Here we search for the biaxial strain in the (001) plane that gives Ba2TaIrO6 (P4/mmm) a volume per atom of 13.3 Å³, to within 0.1 Å³. The calculations are done with LDA, using SIESTA 5.4.2. Before we look for an answer, keep in mind that calculations can only be run at a fixed set of settings, namely 0, +1.5, +3 and +4.5 %.

The first run, at 0 %, gives 13.0 Å³. The value so far is too low. We know that stretching a crystal usually gives it more volume, so the next setting should lie on the side this points to. We try +1.5 %, which gives 13.3 Å³. That result lies within the tolerance, and we can stop here. The search took two runs.